Finding the biaxial strain in the (001) plane that gives PbCl2 (Pnma) a chosen density

This search concerns PbCl2 (Pnma). We want its density to come to 6.030 g/cm³, within 0.010 g/cm³, by choosing the biaxial strain in the (001) plane. Each setting is calculated with PBEsol in VASP. The runs are limited to 0, +1.5, +3 and +4.5 %.

A first run at +4.5 % gives 5.737 g/cm³. The result so far is too low. We know that stretching a crystal usually lowers its density. So the next run uses +1.5 %. It gives 5.925 g/cm³. The last two runs give a linear estimate of about −0.2 %. The nearest available setting is 0 %. There we get 6.025 g/cm³. The tolerance is met. The search took three runs in total.

Every run from this section appears in the following table. The rows follow the order of the runs.

```
strain (%),density (g/cm³)
4.5,5.737
1.5,5.925
0,6.025
```